Calculations at the Stillinger-Weber level with LAMMPS were used to find the biaxial strain in the (0001) plane for which the in-plane stress of ZnS (wurtzite) equals -3.07 GPa to within 0.20 GPa. Runs can be performed only at the settings -2, -1, +1 and +2 %, and no intermediate values are accessible.

The first calculation, performed at +2 %, yielded 1.86 GPa. The value obtained so far was too high. Since more stretching needs more tensile stress, the search moved to +1 %, which gave 0.90 GPa.

The target is reached at about -3.1 % according to a straight line through the last two results. At -2 %, the closest available setting, -3.10 GPa was found. The deviation from the target of -3.07 GPa is smaller than the tolerance, and the search was stopped at this point.